The aim is to identify, among 10 point defects in crystals that contain nitrogen, a crystal whose substitution energy is -3.6 eV within 0.2 eV. Candidates are calculated sequentially with r2SCAN, using VASP. The change in volume per atom of each candidate is known from earlier calculations and is listed below.

```
candidate   crystal structure                      defect  change in volume (%)
Hf2Ti2CN3              P4/mmm   O-doped, cell of 32 atoms                   0.0
ZrTiCN                   P4mm  Cl-doped, cell of 32 atoms                   2.8
ZrN                 rock salt  Sb-doped, cell of 32 atoms                   1.3
TaWN2                   P-6m2   O-doped, cell of 36 atoms                   0.8
BN                   wurtzite   O-doped, cell of 36 atoms                   0.6
Ta4N5                    I4/m   P-doped, cell of 36 atoms                   2.9
Si3N4                    P31c   O-doped, cell of 28 atoms                   0.7
ZrHf3Nb4N8              P-6m2   O-doped, cell of 32 atoms                   0.2
YSc2AlN4                   Cm   C-doped, cell of 32 atoms                   0.8
TaN                 NiAs type   P-doped, cell of 36 atoms                   2.9
```

Earlier results show that for point defects in crystals that contain nitrogen the substitution energy is mostly higher when the change in volume per atom is larger. The choice of candidates follows this trend.

The search begins with P-doped TaN, which gives 4.2 eV. With the value too high, the next choice is O-doped Hf2Ti2CN3, whose change in volume per atom of 0.0 % is smaller. The calculation gives -3.6 eV. This lies within the tolerance, which identifies this crystal as the one sought.